At which strain along [100] under uniaxial stress does the minimum direct gap of As4TeSeS4 (Imm2) come to 2.269 eV, within 0.006 eV? We find out with HSE06@PBE in GPAW 26.7.0. All structures are first relaxed with r2SCAN+D3(BJ). Only then do we compute the values. We can run the calculation only at -3, -1.5, 0, +1.5 and +3 %.

The first run, at −1.5 %, gives 2.238 eV. Too low. To find the direction we need a second point. At 0 % the result is 2.249 eV. A straight line through the last two runs reaches the target at about +2.7 %. The nearest available setting is +3 %. It gives 2.288 eV. Fit a straight line to the last two points. It predicts the target at about +1.5 %. At +1.5 %, the nearest setting, we obtain 2.265 eV. That is close enough to 2.269 eV, and we stop here after four runs.